Goal: find the pressure at which Ta2Nb2CN3 (P4/mmm) has a density of 11.617 g/cm³ (±0.010 g/cm³). All runs used PET-OMat-S in UPET. Runs are only available at 0, 2, 4, 6 and 8 GPa.

First run at 0 GPa, result 11.332 g/cm³. Since pressure raises the density and the value so far is too low, 4 GPa is the next setting to try. It gives 11.480 g/cm³. Drawing a straight line through the last two results gives about 7.7 GPa. At 8 GPa, the closest setting, the result is 11.619 g/cm³. That is close enough, so the search stops after three runs.